This section finds the biaxial strain in the (0001) plane at which the density of YAlO3 (R-3c) comes to 5.333 g/cm³, within 0.010 g/cm³, using calculations with PBEsol in VASP 6.6.1. Calculations are available only at 0, +0.75, +1.5 and +2.25 %.

The first run, at 0 %, gives 5.417 g/cm³.

The value found up to this point is too high. Stretching a crystal usually lowers its density, so the search moves to +0.75 %, where the result is 5.357 g/cm³.

Going further in the same direction, the next run is at +2.25 %, which gives 5.238 g/cm³.

With the target between the results at +0.75 % and +2.25 %, +1.5 % is chosen next, between the two. It yields 5.297 g/cm³.

Neither +0.75 % nor +1.5 % gives a result within the tolerance, even though they are neighbours and the target of 5.333 g/cm³ lies between their results. The closer one is +0.75 %, at 5.357 g/cm³. A straight-line estimate puts the target at about +1.05 %.

All the runs described above are collected in the following table, in the order they were carried out.

| strain (%) | density (g/cm³) |
|---|---|
| 0 | 5.417 |
| 0.75 | 5.357 |
| 2.25 | 5.238 |
| 1.5 | 5.297 |